**In2AsP (P-4m2): solving for the share of In replaced by Ga at a wanted lattice parameter c**

For In2AsP (P-4m2), I searched for the share of In replaced by Ga that gives a lattice parameter c of 5.554 Å within 0.020 Å, using PBE+D4 in VASP 6.6.1. Only 0, 25, 50, 75 and 100 % can be run, and nothing in between.

At 0 % the result is 6.004 Å. Too high at the extreme setting means the remaining settings are all on one side. The next run uses 25 % and returns 5.881 Å. The last two runs, joined by a straight line, reach the target at roughly 91 %. At 100 %, the nearest possible setting, the result is 5.550 Å. That is within the tolerance of the target, so the search stops here after three runs.